Calculations with SevenNet-0 in SevenNet were made, one candidate at a time, to find which of 10 crystals that contain germanium reached a formation energy of -1.35 eV/atom, within 0.09 eV/atom. For each candidate, the volume per atom from earlier calculations is collected in the table below.

```
candidate          volume per atom (Å³)
Ga2GeS (I-42d)                    22.88
Si5Ge2C (R3m)                     17.99
Zr2HfGeO8 (P-42m)                 11.11
Hf2GeO6 (I4/mmm)                  10.46
PdIrSiGe (Pm)                     15.72
CsKGeH6O6 (R3)                    11.47
GeSnO4 (Pmn2_1)                   11.14
HfGeO3 (Amm2)                     14.04
ZrHfGe2O8 (P-4m2)                 10.98
Mn2Al2SiGe (P4mm)                 14.42
```

In selecting candidates, I relied on the trend found earlier for crystals that contain germanium: those with a larger volume per atom mostly showed a higher formation energy.

The search began with ZrHfGe2O8, which gave -2.31 eV/atom. Since the result was too low, the next candidate was chosen with a larger volume per atom. This was Mn2Al2SiGe (14.42 Å³), which gave -0.29 eV/atom. Based on a linear estimate from the last two results, the target corresponded to a volume per atom of about 12.61 Å³. Next came CsKGeH6O6, the nearest remaining candidate (11.47 Å³), which gave -1.36 eV/atom. This crystal therefore matched the target of -1.35 eV/atom, and the search was complete after three runs.